**Finding the pressure that gives Sn (I4_1/amd) the wanted volume per atom**

Let's find which pressure brings the volume per atom of Sn (I4_1/amd) to 26.91 Å³, within 0.06 Å³. The calculations use PBEsol in the unnamed plane-wave code. Runs exist for 0, 1, 2 and 3 GPa. Those are the only settings we can pick from.

So first we try 3 GPa. That gives 25.62 Å³. The current value is too low. It is known that pressure lowers the volume per atom. Following that, the next setting is 1 GPa, with a result of 26.42 Å³. If we draw a straight line through the last two runs, it reaches the target at about -0.2 GPa. The nearest setting we can use is 0 GPa, and that gives 26.88 Å³. This is close enough to the target of 26.91 Å³, and we can stop.